We look for the biaxial strain in the (0001) plane that brings the volume per atom of HfWN2 (P-6) to 11.81 Å³, with a tolerance of 0.02 Å³, using PBE calculations in VASP. Calculations can only be run at the following settings: 0, +0.75, +1.5 and +2.25 %.

The first run, at 0 %, gives 11.66 Å³. Our value is too low. It is known that stretching a crystal usually gives it more volume, so the search continues with +0.75 %. This gives 11.80 Å³. This result is close enough to the target, so no further runs are needed.